The mean nearest-neighbour distance of Al2PN (R3m) depends on the thickness of a film with (11-20) faces, and MACE-MPA-0 runs in MACE 0.3.16 are used to find where it reaches 1.9346 Å, within 0.0030 Å. The workflow accepts 3.5, 5.2, 6.9 and 8.6 Å as settings and no others.

The first run, at 6.9 Å, gives 1.9765 Å. The result lies above the target. To find the direction, a second run at 5.2 Å is needed, and it gives 1.9674 Å. The last step was in the right direction but short of the target. The run at 3.5 Å yields 1.9333 Å. The result matches the target 1.9346 Å within the tolerance, so no further runs are needed.